## Mg2AsCl (P3m1): adjusting biaxial strain in the (0001) plane to reach a prescribed band gap

At what biaxial strain in the (0001) plane does Mg2AsCl (P3m1) attain a band gap of 1.245 eV, to within 0.020 eV? Calculations with PBEsol in VASP 6.6.1 are used to answer this. Calculations are available only at the following settings: -2.4, -1.2, 0, +1.2 and +2.4 %.

The first run, at 0 %, gives 1.167 eV. As the result falls short of the target and its dependence on the setting is not yet known, a second point is taken at +2.4 %, which gives 1.302 eV. Drawing a straight line through the two most recent points, one expects the target at roughly +1.4 %. The run at +1.2 %, the nearest available setting, gives 1.246 eV. The result lies within the tolerance, so the search is concluded.